The task is to find the pressure at which Al2Cu (I4/mcm) has a mean nearest-neighbour distance of 2.47 Å, to within 0.01 Å. The calculations use PBEsol in VASP 6.6.1. Only the settings 0, 3, 6 and 9 GPa are available for runs.

A first run at 0 GPa returns 2.51 Å. It is known that pressure usually brings the atoms closer together. The value so far is too high, so the next run uses 6 GPa, with a result of 2.47 Å. This meets the target of 2.47 Å within the tolerance, and the search stops.